Target: a volume per atom of 16.39 Å³ for Ge3P2N2 (Pm), within 0.04 Å³. The setting to vary is the biaxial strain in the (001) plane. All runs use SevenNet-0 in SevenNet. Only -2, -1, 0, +1 and +2 % can be used. Other settings are not available for runs.

The search starts at 0 %. The result is 16.58 Å³. So far the result is too high. Since stretching a crystal usually gives it more volume, the search moves to -2 %. That run gives 16.19 Å³. A linear estimate from the last two runs points to about -1.0 %. The closest setting that can be used is -1 %. The result there is 16.39 Å³. That is close enough to 16.39 Å³. No further runs are needed.

The table lists all runs described above. They appear in the order they were made.

\begin{tabular}{lr}
\hline
strain (\%) & volume per atom (Å³) \\
\hline
0 & 16.58 \\
-2 & 16.19 \\
-1 & 16.39 \\
\hline
\end{tabular}